The question was at which share of N replaced by C the lattice parameter a of HfN (rock salt) reached 4.5055 Å, within 0.0060 Å. It was answered with SCAN calculations in VASP 6.6.1. Runs were available for 0, 25, 50, 75 and 100 %, and only for these.

A first run was made at 25 %. It gave 4.5235 Å.

The first value exceeded the target, and a second run at 75 % was needed to find the direction. It gave 4.5831 Å.

The straight line through the last two points crossed the target at about 10 %. At 0 %, the nearest setting, the result was 4.4947 Å.

For the target of 4.5055 Å, the search stopped at the neighbouring settings 0 % and 25 %, whose results lay on opposite sides of it and outside the tolerance. Of these, 0 % came closer, with 4.4947 Å. A straight-line estimate between the two gave about 9 %.